Which of 9 crystals that contain silver has an effective electron mass of 0.089 mₑ, within 0.020 mₑ? Candidates are calculated one at a time with r2SCAN in VASP 6.6.1.

Earlier calculations give the minimum direct gap of each candidate:

| candidate | minimum direct gap (eV) |
|---|---|
| AgNbO3 (R-3) | 2.71 |
| LiAgCl2 (R-3m) | 3.56 |
| Rb3Ag3As2 (R-3m) | 1.65 |
| YAgSe2 (P2_12_12_1) | 1.57 |
| Cs2InAgF6 (Fm-3m) | 2.63 |
| Cu2AgPSe4 (I-42m) | 0.54 |
| LuAgSeS (I4_1md) | 2.23 |
| AgBiI4 (Imma) | 1.53 |
| AgPbI3 (Cmcm) | 2.36 |

In earlier results on crystals that contain silver, minimum direct gaps and effective electron masses mostly rise together, a larger minimum direct gap going with a larger effective electron mass. The search relies on this.

The first candidate is AgBiI4, with an effective electron mass of 0.398 mₑ.

The result lies above the target, so the search moves to a smaller minimum direct gap. Cu2AgPSe4, at 0.54 eV, gives 0.093 mₑ.

With this crystal the target 0.089 mₑ is met, and the search ends after two runs.